This section records a search for the share of Ti replaced by Ge at which the volume per atom of TiO2 (P6_3/mmc) equals 23.6 Å³ to within 0.2 Å³. All runs used LDA in CP2K 2026.2. The answer has to come from runs at 0, 25, 50, 75 and 100 %, as I cannot run at any other setting.

A first calculation at 75 % gives 20.9 Å³. This is below the target. To learn which way to go, I made a second run at 25 % and obtained 22.7 Å³. Since the step went the right way but stopped short, I continued to 0 %, which gives 23.6 Å³. With this result the search is finished, after three runs in total.